### Adjusting the pressure to reach a set lattice parameter c in Ga3Se3N (P-62m)

The pressure at which the lattice parameter c of Ga3Se3N (P-62m) attains 3.6483 Å, within 0.0080 Å, was located by means of PBE+D3(BJ) calculations in VASP. Runs are available at 0, 1.5, 3 and 4.5 GPa and at no other settings.

We began at 0 GPa, which yielded 3.7100 Å. It is known that pressure usually shortens the lattice parameters. With the current value too high, the search moved to 1.5 GPa, where the result was 3.6637 Å. The value moved towards the target without reaching it. A further calculation at 3 GPa returned 3.6239 Å. No setting met the tolerance. The target of 3.6483 Å lies between the results for 1.5 GPa and 3 GPa, which are neighbouring settings, but neither result is close enough. The nearer of the two is 1.5 GPa, with 3.6637 Å, and linear interpolation between them places the target at about 2.1 GPa.